Which of the 14 crystals of four elements reaches a longitudinal speed of sound of 2.3 km/s, within 0.2 km/s? We answer this by calculating candidates one at a time with PBE in VASP.

The candidates and their known mean atomic mass are listed in the table.

| candidate | mean atomic mass (u) |
|---|---|
| MgZnSn2O6 (R3) | 42 |
| Y2ScInN4 (C2/m) | 49 |
| CsLiWO4 (F-43m) | 55 |
| CsSnI2Cl (Pmmm) | 108 |
| Na2LiRh3O6 (C2/m) | 38 |
| Rb2CaMgF6 (Fm-3m) | 35 |
| Be2Cd2Te3Se (R3m) | 88 |
| BaTi2PbO6 (Fm-3m) | 54 |
| AlGaBiSb (Pmm2) | 107 |
| Ca4SnPbO8 (P2/m) | 44 |
| HfSnTe2Se2 (C2) | 118 |
| YScAl2O6 (P-3m1) | 28 |
| Al2GaIn3N6 (P31m) | 46 |
| MnAlNiPd (P4mm) | 62 |

For crystals of four elements, previous results suggest that the mean atomic mass and the longitudinal speed of sound tend to move in opposite directions: a higher mean atomic mass mostly means a lower longitudinal speed of sound. The search makes use of this.

The search begins with YScAl2O6, with a longitudinal speed of sound of 8.5 km/s. Too high. We therefore moved to a higher mean atomic mass and took HfSnTe2Se2, with 118 u. It yields 1.7 km/s. Drawing a straight line through the last two results, we expect the target at a mean atomic mass of roughly 110 u. CsSnI2Cl, with 108 u, is the nearest remaining candidate and gives 2.4 km/s. The result lies close enough to 2.3 km/s, which makes this crystal the one we wanted. The search ended after three runs.